## Adjusting the biaxial strain in the (111) plane to reach a target volume per atom in ZnSe (zinc blende)

For ZnSe (zinc blende), we want to find the biaxial strain in the (111) plane at which the volume per atom comes to 23.62 Å³, within 0.07 Å³. We answer this with calculations using PBE in VASP. We cannot choose any setting we like here. The only ones we can run are -2, -1, 0, +1 and +2 %.

Our first calculation is at +2 %, and the result is 24.29 Å³. Let us use what we know from physics. The current value is too high, and stretching a crystal usually gives it more volume. That points us toward 0 %, and the calculation gives 23.63 Å³. This is close enough to the target of 23.62 Å³, so the search ends after two runs.